Using r2SCAN in the unnamed plane-wave code, we calculate the lattice parameter b of Si3C (Imm2) at several settings of the share of Si replaced by B, looking for the one that gives 11.5537 Å within 0.0050 Å. Runs are available at 0, 1.85, 3.33 and 8.33 % and at no other settings.

We start at 1.85 % and get 11.5265 Å. We are below the target, so we need a second point to see the trend. At 0 % we get 11.5532 Å. This is within the tolerance of the target, so the search ends here after two runs.